To find which of 10 crystals that contain scandium reaches a band gap of 2.0 eV, to within 0.2 eV, the candidates go through PBE calculations in the unnamed code one at a time. The following table lists the known mean atomic mass of each candidate.

| candidate | mean atomic mass (u) |
|---|---|
| ScInN2 (Imma) | 46.95 |
| ScGaO3 (Cm) | 32.54 |
| ScBiO3 (R3m) | 60.39 |
| LuScAlGaO6 (R3) | 41.26 |
| ScBO3 (R-3c) | 20.75 |
| YScSn (I4/mmm) | 84.19 |
| Sc2Fe3Ru3C2 (P-4m2) | 58.47 |
| ScNbO4 (Cmmm) | 33.64 |
| ScNbO4 (C2/c) | 33.64 |
| Gd3Sc4InO12 (P3m1) | 47.92 |

The search is guided by earlier results for crystals that contain scandium, in which a higher mean atomic mass usually came with a smaller band gap. The first candidate is ScNbO4 (C2/c), with a band gap of 3.3 eV. That is too high, so the next candidate should have a higher mean atomic mass: Gd3Sc4InO12, at 47.92 u. It gives 2.0 eV. That matches the target of 2.0 eV within the tolerance, so the search ends with this crystal.